Which biaxial strain in the (010) plane gives WSb2O6 (Aea2) a band gap of 1.12 eV, within 0.04 eV? Runs with LDA in GPAW are used to find it. Before these calculations, all structures had been relaxed with PBEsol. Runs are available only at 0, +1.5, +3 and +4.5 %.

The first setting is 0 %. It gives 0.99 eV. The starting setting was the most extreme one available. Its value fell short of the target. Settings on the far side do not exist, so the search moved the other way. With +1.5 %, the value is 1.15 eV. This value lies close enough to the target of 1.12 eV. The search is complete. An exact value of 1.12 eV would lie at about +1.22 %, by interpolation between the runs.